We want the mean nearest-neighbour distance of Si7Ge (Amm2) to be 2.366 Å, within 0.001 Å, and vary the biaxial strain in the (100) plane to get there. The calculations use PET-MAD-S 1.6 in UPET. Possible runs are restricted to the settings -1, -0.5, 0, +0.5 and +1 %.

A first calculation at +1 % gives 2.370 Å.

So far the result is too high. From physics we know that stretching a crystal usually moves its atoms apart. Following that, the next run is at +0.5 %, which gives 2.366 Å.

With this, the target 2.366 Å is met within the tolerance. The search is complete.